**The mean nearest-neighbour distance of Sr2Ti2Sb2OF2 (I4/mmm) as a function of biaxial strain in the (001) plane**

At which biaxial strain in the (001) plane does the mean nearest-neighbour distance of Sr2Ti2Sb2OF2 (I4/mmm) reach 2.4032 Å, within 0.0020 Å? This is answered here by calculations with PBEsol in Quantum ESPRESSO. For reference, the available settings are -1, 0, +1 and +2 %, and no others.

The first run, at −1 %, gives 2.3929 Å. It is known that stretching a crystal usually moves its atoms apart. With the current value too low, the next setting to try is +1 %, which yields 2.4134 Å. A linear estimate from the last two runs puts the target near 0.0 %. The closest setting that can be used is 0 %, and it gives 2.4030 Å. With this, the target of 2.4032 Å is reached within the tolerance, and no further runs are needed.

The following table gathers these runs in the sequence in which they were performed.

| strain (%) | mean nearest-neighbour distance (Å) |
|---|---|
| −1 | 2.3929 |
| 1 | 2.4134 |
| 0 | 2.4030 |